We seek the strain along [11-20] under uniaxial stress at which Li2TaNbO6 (R3) has a density of 5.81 g/cm³, to within 0.01 g/cm³. The answer comes from MACE-MPA-0 calculations run in MACE. The accessible settings are limited to -4.5, -3, -1.5 and 0 %.

The first setting tried is -4.5 %. It gives 5.94 g/cm³.
The value so far is too high. It is known that stretching a crystal usually lowers its density. The next run therefore uses -1.5 %, which gives 5.85 g/cm³.
The last two runs define a straight line that meets the target at roughly -0.2 %. The setting 0 % lies closest to this. It gives 5.81 g/cm³.
This result is within the tolerance. No further run is needed.